Which of the crystals that contain oxygen has the wanted volume per atom

Target: a volume per atom of 19.5 Å³, within 0.6 Å³, among 13 crystals that contain oxygen. Candidates are computed in turn with LDA in VASP. Each candidate's mean atomic mass is known beforehand and listed below.

```
candidate,structure,mean atomic mass (u)
SnO,P6_3/mmc,67.35
AgPdO2,Pmmm,61.57
SnO,rock salt,67.35
CoO,R-3m,37.47
Rb3ClO,Pm-3m,61.57
ZnO,wurtzite,40.69
BaBiO3,cubic perovskite,78.86
BaO,NiAs type,76.66
BaTiO3,Cm,46.64
SrFeO3,cubic perovskite,38.29
BiO,R3m,112.49
BaO,P6_3/mmc,76.66
Al2O3,R3m,20.39
```

Earlier results for crystals that contain oxygen show that a higher mean atomic mass mostly goes with a larger volume per atom, which guides the choice.

First candidate: ZnO, with a volume per atom of 11.4 Å³. The result is too low. Next comes SnO (P6_3/mmc), whose mean atomic mass is higher (67.35 u). It gives 18.2 Å³. Since the result falls short of the target, the next candidate is chosen with a higher mean atomic mass. This is BaO (NiAs type), with a mean atomic mass of 76.66 u, and its calculation yields 19.8 Å³. With this result the search has found its crystal, after three runs.